# The minimum direct gap across crystals of four elements and the search for a chosen value

This section seeks, among 13 crystals of four elements, a crystal whose minimum direct gap equals 7.28 eV to within 0.20 eV, with each candidate calculated in turn using r2SCAN0 as implemented in the unnamed code. Before these calculations were carried out, the crystal structures had been relaxed with a different method, PBE. The table below lists the candidates together with their mean atomic mass, which is already known.

| candidate | mean atomic mass (u) |
|---|---|
| ZrSiN2O (P2_1) | 32.66 |
| Ba4SrZr5O15 (Cmmm) | 53.32 |
| AlInSbP (R3m) | 73.63 |
| Ba4CaZr5O15 (Cmmm) | 51.42 |
| ZnPbTeSe (R3m) | 119.79 |
| In4SbAsP2 (R3m) | 89.74 |
| Zn3CdHgSe5 (Imm2) | 90.40 |
| NaTi2BiO6 (C2/m) | 42.37 |
| LaSc2GaO6 (R3) | 39.45 |
| ZnHgTeSe (R3m) | 118.14 |
| NaTi2BiO6 (R3) | 42.37 |
| Pb4TeSeS2 (R3m) | 137.44 |
| Ga2P3H3O9 (P6_3/m) | 22.32 |

For crystals of four elements, earlier results indicate that a higher mean atomic mass mostly comes with a smaller minimum direct gap. This relation is used to direct the search.

The first crystal calculated is ZnHgTeSe, which gives 1.27 eV. The result lies below the target, so the next candidate should have a lower mean atomic mass. This is Ga2P3H3O9, whose mean atomic mass is 22.32 u, and it yields 8.37 eV. From a straight line through the last two results, the target should correspond to a mean atomic mass of roughly 37.03 u, and the nearest remaining candidate, LaSc2GaO6 with 39.45 u, gives 7.34 eV. LaSc2GaO6 meets the target with 7.34 eV, and the search ends after three runs.